**Screening crystals of space group Pmm2 that contain selenium for a target lattice parameter a**

The question is which of 14 crystals of space group Pmm2 that contain selenium has a lattice parameter a of 4.2810 Å, within 0.0500 Å. The lattice parameter a is calculated for one candidate at a time with LDA in VASP. The following table lists the mean atomic mass of the candidates, which is known beforehand.

```
candidate	mean atomic mass (u)
Cd3HgTe2Se2	118.87
Ru2AsSe	89.01
Ti2SeS	51.69
SrTiSeO2	49.29
CdHgTeSe	129.89
KTiSeS	49.50
Cd4Te2SeS	101.98
ZnCdTeSe	96.09
NaTiSeS	45.47
CsTiSeS	72.95
Mg2Hg2Te2SeS	102.00
BePbSeS	81.81
Cd2Hg2Te2SeS	124.03
RbTiSeS	61.09
```

Since earlier results for crystals of space group Pmm2 that contain selenium show that a larger lattice parameter a is mostly found together with a higher mean atomic mass, the candidates were chosen accordingly.

For KTiSeS, taken as the first candidate, 3.8983 Å is obtained. Too low a value is obtained, so the search moves to a higher mean atomic mass. CsTiSeS, at 72.95 u, gives 3.9189 Å. The value is too low. A candidate with a higher mean atomic mass, ZnCdTeSe at 96.09 u, was calculated next and yields 4.2936 Å. This crystal is thus the one that was sought, found after three runs.